We want to find the pressure at which NbFeSb (half-Heusler) has a minimum direct gap of 1.010 eV, give or take 0.008 eV. To find it, we run G0W0@PBE in VASP 6.6.1. Just so it's clear, the relaxation of the structures was done earlier, with PBEsol. Runs exist for 0, 3, 6 and 12 GPa. Those are the only settings we can pick from.

We start at 6 GPa and get 0.928 eV.

That's under the target, and a single run doesn't show the direction. So we try 0 GPa, and that gives 0.854 eV.

Using a straight line through the two latest runs, we'd expect the target at about 12.6 GPa. We run the nearest setting, 12 GPa, and get 1.005 eV.

So the result falls within the tolerance, and the search is finished after three runs.